The aim is to find, among 12 point defects in crystals that contain tantalum, one with a change in volume per atom of 1.14 % to within 0.10 %. Candidates are calculated one after another using r2SCAN+D3(BJ)-ATM in the unnamed plane-wave code.

Values of the distance to the site's neighbours, taken from earlier calculations, are shown for every candidate in the table.

```json
[
  {"candidate": "HfTaC2", "crystal structure": "R-3m", "defect": "B-doped, cell of 28 atoms", "mean distance to neighbours (Å)": 2.2886},
  {"candidate": "K2TaNbO6", "crystal structure": "P4/mmm", "defect": "Ru-doped, cell of 40 atoms", "mean distance to neighbours (Å)": 1.9646},
  {"candidate": "TiTaCN", "crystal structure": "R3m", "defect": "Sb-doped, cell of 28 atoms", "mean distance to neighbours (Å)": 2.2163},
  {"candidate": "Ta3S5", "crystal structure": "P1", "defect": "10% Cl", "mean distance to neighbours (Å)": 2.5378},
  {"candidate": "TaVO5", "crystal structure": "P2_1/m", "defect": "5% N", "mean distance to neighbours (Å)": 1.6617},
  {"candidate": "Ta4As3P", "crystal structure": "C2", "defect": "16.7% Ge", "mean distance to neighbours (Å)": 2.6227},
  {"candidate": "Ta2O5", "crystal structure": "C2/c", "defect": "Ir-doped, cell of 28 atoms", "mean distance to neighbours (Å)": 1.9649},
  {"candidate": "Ta3Mo3N4", "crystal structure": "P4mm", "defect": "25% O", "mean distance to neighbours (Å)": 2.2191},
  {"candidate": "TaW2Mo2N5", "crystal structure": "P3m1", "defect": "C-doped, cell of 40 atoms", "mean distance to neighbours (Å)": 2.1698},
  {"candidate": "TaWMoS6", "crystal structure": "P3m1", "defect": "N-doped, cell of 36 atoms", "mean distance to neighbours (Å)": 2.0092},
  {"candidate": "TaVC2", "crystal structure": "P4/mmm", "defect": "Zr-doped, cell of 32 atoms", "mean distance to neighbours (Å)": 2.2077},
  {"candidate": "Sr2TaAlO6", "crystal structure": "Fm-3m", "defect": "16.7% S", "mean distance to neighbours (Å)": 2.5311}
]
```

Among point defects in crystals that contain tantalum, a larger distance to the site's neighbours has mostly gone with a larger change in volume per atom in earlier results. The choice of candidate follows this.

As a starting point, Ir-doped Ta2O5 is calculated, giving a change in volume per atom of -0.75 %. Since the result falls short of the target, the next candidate is C-doped TaW2Mo2N5, with a larger distance to the site's neighbours of 2.1698 Å. Its result is 0.06 %. A linear estimate puts the target at a distance to the site's neighbours of about 2.4430 Å. Of the remaining crystals, Sr2TaAlO6 with 16.7% S is nearest, at 2.5311 Å, and it yields 28.35 %. A straight line through the last two results places the target at a distance to the site's neighbours of about 2.1836 Å. Of the remaining candidates, Zr-doped TaVC2 comes closest (2.2077 Å), and it gives 1.10 %. That crystal meets the target of 1.14 %, and the search stops here.